For a set of 11 films with (10-11) faces, the task is to find one with a surface energy of 0.7 J/m², within 0.1 J/m². Candidates are calculated one by one with PBEsol in VASP 6.6.1.

For each candidate, the mean nearest-neighbour distance was already available from earlier calculations:

| candidate | crystal structure | film | mean nearest-neighbour distance (Å) |
|---|---|---|---|
| TaN(10-11) | P-62m | 9.7 Å | 2.04 |
| FeNi(10-11) | R-3m | 4.3 Å | 2.38 |
| Y(10-11) | hcp | 13.6 Å | 3.41 |
| Fe2Ni(10-11) | CdI2 type | 4.0 Å | 2.36 |
| NiCu4(10-11) | R-3m | 6.5 Å | 2.43 |
| NaNbO3(10-11) | R-3 | 8.9 Å | 1.96 |
| LaCu2(10-11) | P6/mmm | 5.3 Å | 2.55 |
| AlCoO3(10-11) | R-3 | 7.9 Å | 1.81 |
| PtTe(10-11) | R-3m | 6.8 Å | 2.59 |
| Bi(10-11) | R-3m | 14.8 Å | 3.09 |
| Ni(10-11) | hcp | 3.7 Å | 2.36 |

The next candidate was chosen using a trend from earlier results for films with (10-11) faces: a larger mean nearest-neighbour distance mostly goes with a lower surface energy.

We start with Fe2Ni(10-11), which gives a surface energy of 2.4 J/m². Too high, so a crystal with a larger mean nearest-neighbour distance is tried: Bi(10-11), at 3.09 Å, which gives 0.4 J/m². Too low, so a crystal with a smaller mean nearest-neighbour distance is tried: PtTe(10-11), at 2.59 Å, which gives 0.7 J/m². This is within the tolerance, and the search ended after three runs with this crystal.